Calculations with r2SCAN in the unnamed plane-wave code are used to find out at which biaxial strain in its plane the density of states near the Fermi level of Nb2ReMoSeS7 (single layer) equals 0.33 states/eV per atom, to within 0.01 states/eV per atom. No run can be made at settings other than -1.5, 0, +1.5 and +3 %.

The search starts at 0 %, where the result is 0.27 states/eV per atom. The value is too low. Since one run alone does not tell which direction raises it, a second run follows at +3 %, giving 0.20 states/eV per atom. A linear estimate from the last two results places the target near -2.6 %. The next run is therefore at -1.5 %, the closest setting available, and it gives 0.33 states/eV per atom. That is close enough to the target of 0.33 states/eV per atom, and the search stops after three runs.